### Selecting one of the films with (110) faces that contain copper by its work function

This experiment searches 12 films with (110) faces that contain copper for a work function of 4.862 eV, allowing 0.030 eV either way. Each candidate is calculated separately with PBEsol, using Quantum ESPRESSO 7.5.

Earlier calculations give the mean nearest-neighbour distance for every candidate, as the following table shows.

| candidate | crystal structure | film | mean nearest-neighbour distance (Å) |
|---|---|---|---|
| Ni3Cu2(110) | I4/mmm | 5.2 Å | 2.43 |
| AlNiCuAg(110) | P4mm | 8.2 Å | 2.46 |
| Ti2CuAu(110) | P4mm | 4.5 Å | 2.54 |
| AlNiCuRh(110) | Pmm2 | 4.3 Å | 2.50 |
| CrFeNiCu(110) | P4mm | 3.4 Å | 2.34 |
| CuSn4(110) | Ccce | 5.6 Å | 2.66 |
| TiCu2AgW(110) | I4mm | 3.8 Å | 2.53 |
| NiCu5(110) | P4/mmm | 7.1 Å | 2.45 |
| AlCu(110) | P4/mmm | 11.8 Å | 2.56 |
| NiCuSe2S2(110) | P2/m | 11.6 Å | 2.27 |
| ZnCu2Hg(110) | Pmmm | 6.4 Å | 2.55 |
| ScInCu2(110) | Heusler | 8.9 Å | 2.70 |

Earlier results for films with (110) faces that contain copper show that those with a larger mean nearest-neighbour distance mostly have a smaller work function. This guides the choice of the next candidate.

Starting with AlNiCuAg(110), the calculated work function is 4.601 eV.

Since the value is too low, the next crystal should have a smaller mean nearest-neighbour distance. The choice is CrFeNiCu(110), at 2.34 Å, and it yields 4.651 eV.

The result lies below the target, which points to a smaller mean nearest-neighbour distance. The next candidate is NiCuSe2S2(110), with 2.27 Å, and it gives 5.013 eV.

The search ends here without a match. From the results so far and the rule that guided the search, the wanted crystal should have a mean nearest-neighbour distance between 2.27 Å and 2.34 Å, but none of the untried candidates falls in that range. The closest result was that of NiCuSe2S2(110), with 5.013 eV.